For PbSe2 (I4/mcm), I searched for the share of Se replaced by S that gives a volume per atom of 26.67 Å³ within 0.20 Å³, using calculations with BEEF-vdW in VASP 6.6.1. Only 0, 25, 50, 75 and 100 % could be used as settings in my runs.

The first calculation was at 100 %, and the result was 24.77 Å³. I began with the extreme setting, but the value it gave was too low. All remaining settings lay on one side of it. With 75 % I obtained 25.76 Å³. The straight line through the two most recent points meets the target at about 52 %, so I chose 50 % as the nearest possible setting. This gave 26.70 Å³. The result is within the tolerance, which ended the search after three runs.